### How the biaxial strain in the (10-10) plane sets the mean nearest-neighbour distance of AuPd (R-3m)

Calculations with PBE, run in CP2K 2026.2, are used to find the biaxial strain in the (10-10) plane that brings the mean nearest-neighbour distance of AuPd (R-3m) to 2.8343 Å, allowing 0.0020 Å either way. Any answer has to come from a short list, since runs are available at 0, +1.2, +2.4 and +3.6 % and nowhere in between.

The first run, at +3.6 %, gives 2.8178 Å.

The search began at an extreme setting, and the result came out too low. That leaves settings on one side only. Trying +1.2 % next gives 2.8518 Å.

A straight line through the last two runs reaches the target at about +2.4 %. The nearest available setting is +2.4 %, which gives 2.8335 Å.

The result is within the tolerance, so the search finishes after three runs.